Calculations with PBE+D3(BJ) in CP2K 2026.2 are used to find the thickness of a film with (11-20) faces at which Li4Ag2PbBi (R3m) has a work function of 3.782 eV, within 0.010 eV. All structures had previously been relaxed using PBEsol. Calculations can be carried out at 4.7, 7.1, 9.4 and 11.8 Å and at no other settings.

The first run, at 7.1 Å, gives 4.029 eV.

The value exceeds the target. Since the direction is not known from a single run, a second run is made at 4.7 Å, giving 3.789 eV. The target of 3.782 eV is thereby met within the tolerance. No further runs are needed.